Search over share of S replaced by As for MoS2 (R3m). Goal: lattice parameter c = 18.395 Å within 0.030 Å. Runs: r2SCAN+D3(BJ), VASP 6.6.1. Runs are available only at 0, 3.12, 5.56 and 12.5 %.

At 3.12 %: 18.221 Å. Low by more than the tolerance. Second point at 0 %: 18.401 Å. That meets the tolerance. No further runs needed.